# Adjustment of strain along [001] under uniaxial stress to reach a specified density for ZrNbPb2O6 (P4/mmm)

A target density of 8.111 g/cm³ for ZrNbPb2O6 (P4/mmm), within 0.007 g/cm³, is approached by varying the strain along [001] under uniaxial stress, with each run computed using TPSS in VASP. The search was confined to the discrete settings 0, +1, +2 and +3 %.

At 0 %, a value of 8.200 g/cm³ is obtained.

The value obtained so far was too high. Since stretching a crystal usually lowers its density, the search was moved to +2 %, where 8.111 g/cm³ was obtained.

The target of 8.111 g/cm³ is thus met within the tolerance, and no further runs were required.